Out of 9 point defects in crystals that contain silicon, I wanted one whose maximum gap near the Fermi level came to 0.58 eV within 0.10 eV. I ran MS2 calculations in GPAW, one candidate after another.

For each candidate, the distance to the site's neighbours from earlier calculations is shown in the table.

```
candidate	crystal structure	defect	mean distance to neighbours (Å)
TiSi5C6	P3m1	20% P	1.8624
SiGeO4	Cmmm	25% Ga, −2.25% biaxial strain in the (001) plane	1.9246
SiGe7	P3m1	3.57% Ga	2.4279
Si2GeC3	P3m1	Ga-doped, cell of 24 atoms	2.0587
Si3Ge4Sn	Amm2	25% Sb, +2.4% biaxial strain in the (001) plane	2.6655
Si	R-3m	Sb-doped, −2.4% biaxial strain in the (111) plane, cell of 32 atoms	2.5303
TiSiO4	F-43m	25% F	1.8717
SiC	P6_3mc	16.7% N	1.8713
Si3Sn	P2/m	16.7% P	2.4661
```

Among point defects in crystals that contain silicon, earlier results showed distance to the site's neighbours and maximum gap near the Fermi level mostly moving in opposite directions: a larger distance to the site's neighbours usually meant a smaller maximum gap near the Fermi level. This guided the choice.

I started with TiSiO4 with 25% F, which gave 3.62 eV. The result was above the target, so the next candidate needed a larger distance to the site's neighbours. I chose Sb-doped Si (2.5303 Å), which gave 0.55 eV. Since that was close enough to 0.58 eV, this crystal was the one sought.